**Pressure and the mean nearest-neighbour distance of ZnO (wurtzite)**

For ZnO (wurtzite), the question is which pressure gives a mean nearest-neighbour distance of 1.9572 Å within 0.0020 Å. Each run is a PBEsol calculation in VASP. The entries for this crystal cover 0, 2, 4 and 8 GPa and no other settings.

A first calculation at 0 GPa yields 1.9732 Å. So far the value is too high. It is known that pressure usually brings the atoms closer together. Accordingly 2 GPa is tried next and yields 1.9646 Å. Drawing a straight line through the last two runs puts the target near 3.7 GPa. The closest available setting is 4 GPa, which gives 1.9564 Å. The result lies within the tolerance, and the search stops here.